The question is at which strain along [100] under uniaxial stress the volume per atom of BaSrZr2O6 (Imm2) reaches 14.46 Å³, within 0.01 Å³. I answer it with rigid-ion Morse calculations in LAMMPS. The protocol allows runs at -2, -1, 0, +1 and +2 % and at no other settings.

Run 1 is at +1 %. It gives 14.59 Å³. The result so far is too high. Since stretching a crystal usually gives it more volume, I move to 0 %, which gives 14.53 Å³.

The linear estimate from the last two runs is about -1.2 %. The closest setting is -1 %. It gives 14.46 Å³. With this the target is met, and I close the search after three runs.

All runs described so far are summarized below in the order in which I carried them out.

```
strain (%)  volume per atom (Å³)
1                          14.59
0                          14.53
-1                         14.46
```